### A search for a given band gap among crystals that contain chlorine

Using VASP with r2SCAN+rVV10, candidates from 8 crystals that contain chlorine are calculated one by one until the band gap matches 2.42 eV within 0.20 eV.

Known in advance is the mean atomic mass of each candidate, as listed here:

| candidate | mean atomic mass (u) |
|---|---|
| AgCl (Cmcm) | 71.66 |
| SrCl2 (R3m) | 52.84 |
| YBeCl5 (P4/mmm) | 39.31 |
| YCuCl4 (I-4) | 49.04 |
| Cs2RbCl3 (R-3m) | 76.27 |
| KCl (rock salt) | 37.27 |
| NaCl (rock salt) | 29.22 |
| HgGeCl4 (I-4) | 69.17 |

In earlier results for crystals that contain chlorine, crystals with a higher mean atomic mass mostly show a smaller band gap. That is the rule used here to select candidates.

First, YCuCl4 is calculated, giving 2.20 eV. Too low. A lower mean atomic mass is needed, so YBeCl5 (39.31 u) is next, giving 2.46 eV. Here the search ends, since this is the crystal we wanted.